**Setting the volume per atom of Si6GeSn5 (P3m1) by way of the biaxial strain in the (0001) plane**

The target for Si6GeSn5 (P3m1) is a volume per atom of 25.572 Å³, within 0.050 Å³. The setting to find is the biaxial strain in the (0001) plane, and GFN1-xTB calculations in tblite are used for it. Calculations can be done at -3, -2, -1 and 0 % and at no other setting.

We start at 0 % and get 26.490 Å³.

We are too high at the moment. Since stretching a crystal usually gives it more volume, -2 % is the sensible next step. It comes out at 25.861 Å³.

The last two runs, joined by a straight line, point to about -2.9 %. So the next run is at -3 %, the nearest setting available, and it gives 25.541 Å³.

This meets the target, and we stop.